Here I determine the share of P replaced by N at which GaP (zinc blende) reaches a maximum zone-centre vibration frequency of 676.02 cm⁻¹, within 20.00 cm⁻¹, by calculation with PBEsol in VASP. For the calculations, I am limited to 0, 50, 75 and 100 %.

I start at 0 %, which gives 359.02 cm⁻¹. I began with the setting at the end of the range. The value there is too low, so the remaining candidates all lie on one side, and I continue with 75 %, which gives 550.97 cm⁻¹. That moved toward the target but fell short. I continue to 100 % and get 668.69 cm⁻¹. With this I have met the target of 676.02 cm⁻¹ after three runs.